This section looks for one among 9 crystals of space group Cmc2_1 with an isotopically pure lattice thermal conductivity at 300 K of 51.90 W/(m K), within 2.00 W/(m K). Candidates are calculated one at a time with PET-OMat-S in UPET. The following table gives the mean atomic mass of every candidate. This property is known in advance.

```
candidate,mean atomic mass (u)
Si2N2O,20.0
Al3P2N,26.2
Ag2SiTe3,104.4
Al3PN2,23.3
MgZn2S3,41.9
Ag2SnTe3,119.5
Ag2GeTe3,111.9
MgZn2O3,33.8
Al2O3,20.4
```

The choice is guided by earlier results. For crystals of space group Cmc2_1, those with a higher mean atomic mass mostly show a lower isotopically pure lattice thermal conductivity at 300 K.

The search begins with MgZn2O3, which gives 26.20 W/(m K).

The result is too low. The next candidate is Si2N2O, with a lower mean atomic mass of 20.0 u. It gives 71.72 W/(m K).

A straight line through the last two results puts the target at a mean atomic mass of about 26.0 u. Of the candidates left, Al3P2N comes nearest, at 26.2 u. It gives 50.55 W/(m K).

This is the crystal that was looked for. The search ends here.